The biaxial strain in the (110) plane required for a chosen minimum direct gap in GeS2 (I-42d)

In this exercise, the biaxial strain in the (110) plane is varied until the minimum direct gap of GeS2 (I-42d) equals 3.824 eV within 0.004 eV. The values are calculated with HSE06 using the unnamed plane-wave code. The search is restricted to the settings at which runs can be performed, namely -1.2, 0, +1.2 and +2.4 %.

We begin at 0 %, which yields 3.881 eV. The value exceeds the target, but one run does not tell us which way to proceed. We therefore try +1.2 %, which gives 3.853 eV. A linear estimate from the last two results places the target near +2.4 %. We therefore run at +2.4 %, the nearest setting available, and obtain 3.822 eV. This lies within the tolerance of the target, and the search ends here after three runs.